I looked for the pressure that brings the minimum direct gap of Zr3HfO8 (Pmmm) to 3.38 eV, within 0.01 eV, using WC in FLEUR and trying one setting after another. For the structures, I took the ones previously relaxed with PBE. Runs are possible only at 0, 3, 6 and 9 GPa, so that is the set of settings to choose from.

The first run, at 0 GPa, gave 3.32 eV. Since the starting run sat at the extreme end of the range and its result was already too low, the search could only move the other way. I tried 3 GPa next and got 3.35 eV. A linear estimate from the last two runs gives roughly 6.0 GPa, and since 6 GPa is the nearest available setting, I ran that and obtained 3.38 eV. Since this lies within the tolerance, the search was complete after three runs.